The goal is the biaxial strain in the (001) plane at which Al3In2As5 (C2) has a minimum direct gap of 0.708 eV, to within 0.020 eV. Runs use PBE+D3(BJ) in CP2K 2026.2. Before these calculations, all structures had been relaxed with PBE. Runs are only possible at the settings -2, -1, 0, +1 and +2 %.

We start at 0 % and obtain 0.828 eV. That is too high, and one run does not show which way to go, so a second run is made at -2 %. It gives 0.896 eV.

The result moved away from the target, and the next run goes the other way, to +1 %. It gives 0.705 eV. This meets the target of 0.708 eV within tolerance, and the search ends after three runs in total. An interpolation between the runs puts the exact value of 0.708 eV at about +0.98 %.